For ZrHfCo4Si4 (Cmmm), the shear strain between [010] and [100] is to be found at which the mean nearest-neighbour distance comes to 2.3610 Å, with a tolerance of 0.0010 Å. The runs are done with PBE in CP2K 2026.2. The runs are restricted to 0, +1.8, +3.6 and +5.4 %.

First, 0 % is tried. This gives 2.3706 Å. Too high a value was returned by the first run, made at an extreme setting. This left settings on a single side, of which +1.8 % was taken next. It gave 2.3613 Å. The result lies close enough to the target, and no further runs are needed. In total, two runs were made.